Tuning the band gap of LaAlO3 (cubic perovskite) through the share of La replaced by Lu

The aim of this part of the work was to locate the share of La replaced by Lu for which the band gap of LaAlO3 (cubic perovskite) equals 3.44 eV within a tolerance of 0.02 eV. The calculations were carried out with PBEsol in the unnamed code. Since runs are possible only at 0, 25, 50, 75 and 100 %, the answer is restricted to these values.

An initial calculation at 75 % yields 3.13 eV.
As this falls short of the target and the direction of the dependence was not yet known, we made a second run at 100 % and obtained 3.02 eV.
Drawing a straight line through the last two points suggests that the target is reached at roughly 5 %. At the nearest available setting, 0 %, the calculation yields 3.45 eV.
The run at 0 % meets the target with a value of 3.45 eV, concluding the search after three runs.

The runs described above are summarized in the following table in the sequence in which they were made.

| share replaced (%) | band gap (eV) |
|---|---|
| 75 | 3.13 |
| 100 | 3.02 |
| 0 | 3.45 |